**Selecting from crystals of space group P-6m2 by formation energy**

The search covers 12 crystals of space group P-6m2, and ends when a candidate with a formation energy of -0.90 eV/atom, within 0.10 eV/atom, is found. Each SevenNet-0 calculation is done in SevenNet 0.13.0.

For reference, the table below lists the mean nearest-neighbour distance of every candidate from previous calculations.

\begin{tabular}{lr}
\hline
candidate & mean nearest-neighbour distance (Å) \\
\hline
TiTaCN & 2.195 \\
Al5CuAg & 2.708 \\
NaInPCl & 2.510 \\
Lu2GaInO6 & 2.071 \\
MnCo3 & 2.437 \\
Cu7Ir & 2.387 \\
LiLaF4 & 2.375 \\
HfCrN2 & 2.180 \\
InNi2Sb & 2.544 \\
Ni2PBr & 2.396 \\
HfVN2 & 2.155 \\
Al5CuRu & 2.648 \\
\hline
\end{tabular}

In earlier results for crystals of space group P-6m2, those with a larger mean nearest-neighbour distance have mostly had a higher formation energy. This trend, which holds for crystals of space group P-6m2, is used to guide the choice.

The search starts with InNi2Sb, which gives -0.22 eV/atom. This is too high, so a crystal with a smaller mean nearest-neighbour distance is tried next: MnCo3, whose mean nearest-neighbour distance is 2.437 Å. It gives 0.03 eV/atom. Against expectation, the value for MnCo3 is further from the target, so the mean nearest-neighbour distance is only part of the picture. As the result is too high, the search moves to a smaller mean nearest-neighbour distance, choosing TiTaCN (2.195 Å). This gives -0.84 eV/atom. This crystal is therefore the one that was looked for, and no further candidates need checking.